This search looks for the biaxial strain in the (10-10) plane at which the band gap of AlBAsN (R3m) comes to 1.63 eV, to within 0.01 eV. PBE0 calculations, run in VASP 6.6.1. These calculations start from structures relaxed with r2SCAN. Runs are possible only at 0, +0.8, +1.6 and +2.4 %.

Run 1: 0 %, result 1.71 eV. Run one sat at the edge of the available settings and came out too high. With one side left to search, +0.8 % is next. Result: 1.63 eV. This result is close enough to 1.63 eV, and the search ends.